I search 12 films that contain fluorine for an electron affinity of 1.87 eV, allowing 0.10 eV. One candidate at a time, I compute the electron affinity with PBE in the unnamed code. Earlier calculations give the band gap of each candidate, as listed below.

| candidate | crystal structure | film | band gap (eV) |
|---|---|---|---|
| BaCdPF(100) | P4/nmm | 10.9 Å | 1.035 |
| Cd3Br2F4(111) | – | 10 Å, Br at the surface | 2.067 |
| CaClF(11-20) | P6_3/mmc | 9.8 Å | 4.951 |
| CdF2(111) | fluorite | 19.0 Å | 3.013 |
| CoF3(10-10) | R-3c | 4.4 Å | 0.215 |
| AgHF2(10-10) | R-3m | 7.8 Å | 0.707 |
| SnF2(001) | P4_12_12 | 10.7 Å | 3.307 |
| RbTlSnF6(11-20) | P3m1 | 9.3 Å | 4.859 |
| SrClF(100) | P4/nmm | 6.2 Å | 5.183 |
| K2MgMnF6(110) | C2/m | 6.2 Å | 2.154 |
| Cd3Cl2F4(111) | – | 10 Å, Cl at the surface | 2.879 |
| KCaCO3F(11-20) | P-6m2 | 7.7 Å | 3.797 |

Among films that contain fluorine, a larger band gap has mostly gone with a smaller electron affinity in earlier results, and this guides my choice.

1. The first candidate is RbTlSnF6(11-20). Its electron affinity is 2.99 eV.
2. The result is above the target. Next I try SrClF(100), whose band gap is larger (5.183 eV), and obtain 1.81 eV.

The result is within the tolerance, so this is the crystal I wanted.